The goal is a surface energy of 0.67 J/m², to within 0.06 J/m², among 16 films that contain gallium. Candidates are calculated one after another with PET-OMAD-S+D3(BJ) in UPET. Previous calculations provide the mean nearest-neighbour distance for each candidate, shown in the table.

```
candidate,crystal structure,film,mean nearest-neighbour distance (Å)
Al2GaInN4(010),Cm,8.1 Å,1.89
Al3Ga2As3P2(11-20),R3m,5.9 Å,2.38
Al4GaP5(100),Imm2,7.7 Å,2.32
GaAs(110),Pa-3,12.2 Å,2.41
Sc2GaN3(001),I4/mmm,19.7 Å,2.11
AgGaS2(110),I-42d,10.0 Å,2.29
Ga5As3P2(100),Imm2,5.9 Å,2.36
GaAlN2(11-20),P3m1,9.5 Å,1.86
Al2GaP3(11-20),P3m1,9.7 Å,2.32
AlGa2As3(010),Imm2,6.0 Å,2.43
AlGa2P3(100),I-4m2,7.7 Å,2.32
AlGa2As2P(11-20),P3m1,4.0 Å,2.35
AlGaPN(11-20),P3m1,5.2 Å,1.98
GaAlP2(11-20),P3m1,5.7 Å,2.32
GaInSbAs(11-20),P3m1,4.3 Å,2.51
GaP(11-20),wurtzite,7.7 Å,2.31
```

Earlier results for films that contain gallium show that those with a larger mean nearest-neighbour distance mostly have a lower surface energy. This guides the choice of candidates. The first candidate is AlGa2As3(010), with a surface energy of 0.93 J/m². Above the target. Next is GaInSbAs(11-20), whose mean nearest-neighbour distance is larger at 2.51 Å, with a result of 0.67 J/m². This crystal matches the target value 0.67 J/m², so the search stops after two runs.